Screening crystals of four elements for a target formation energy

Which of 11 crystals of four elements has a formation energy of -2.04 eV/atom, within 0.07 eV/atom? The formation energy is calculated with PBEsol in VASP, one candidate at a time.

Each candidate's mean atomic mass is known in advance and listed below.

| candidate | structure | mean atomic mass (u) |
|---|---|---|
| Zn4AlGaO7 | P6_3/mmc | 36.17 |
| CsIn2Ag2As3 | P-4m2 | 100.38 |
| Ba2TiMnO6 | Fm-3m | 47.35 |
| Al3Ga4P3N4 | Cm | 36.34 |
| Co5Ni2Si2Ge2 | P3m1 | 55.77 |
| Be7HgTe2Se6 | Amm2 | 62.04 |
| V2MnGaO6 | R3 | 32.25 |
| NbAl2CoNi2 | Amm2 | 53.86 |
| ScGaSeS2 | P2/m | 51.55 |
| CaZn2SbP | Pmmm | 64.71 |
| NaLi7HfO6 | P1 | 23.07 |

For crystals of four elements, a higher mean atomic mass has mostly gone with a higher formation energy in earlier results. The choice is guided by that.

1. A first calculation, for CsIn2Ag2As3, returns -0.15 eV/atom.
2. Since the result exceeds the target, Co5Ni2Si2Ge2 follows, with a lower mean atomic mass of 55.77 u, and yields -0.36 eV/atom.
3. With the value too high, NaLi7HfO6 is tried next for its lower mean atomic mass of 23.07 u. Result: -2.21 eV/atom.
4. Drawing a straight line through the last two points suggests a mean atomic mass of roughly 26.07 u, so V2MnGaO6 (32.25 u) is next. It gives -2.07 eV/atom.

With a result matching -2.04 eV/atom, this crystal is the one looked for. It took four runs.